## Maximum zone-centre phonon frequency without LO shift of GeSnSe4 (single layer) as a function of biaxial strain in its plane

This entry determines the biaxial strain in its plane at which GeSnSe4 (single layer) attains a maximum zone-centre phonon frequency without LO shift of 276 cm⁻¹, within a tolerance of 1 cm⁻¹. The calculations use LDA and were run in VASP 6.6.1. Only the settings 0, +0.8, +1.6 and +2.4 % are accessible to calculation.

At +0.8 %, the starting point, the result is 283 cm⁻¹.

The result lies above the target. To establish which way to move, a second run is made at +2.4 %, yielding 276 cm⁻¹.

This value lies within the tolerance, so no further runs are needed.